The task was to find the isotropic strain that brought the pressure of Na2Te (antifluorite) to −1.45 GPa, within 0.08 GPa. Each run was a PBEsol calculation done in the unnamed plane-wave code. We restricted ourselves to -3, -2.5, -2, -1.5, -0.5, +0.5, +1.5, +2, +2.5 and +3 %, because no calculations could be carried out at any other setting.

We started at −2 % and got 1.40 GPa. At this point the value was too high. We knew that compressing the lattice raises the pressure, so we chose +2 % as the next setting, on the side that this pointed to. It gave −1.05 GPa. The last two runs defined a straight line, which met the target at about +2.65 %. We chose +2.5 % as the nearest setting, and it gave −1.27 GPa. A linear estimate from the last two runs put the target near +2.91 %. We used +3 %, the closest setting we could take, and obtained −1.48 GPa. This met the target of −1.45 GPa within the tolerance, so we stopped.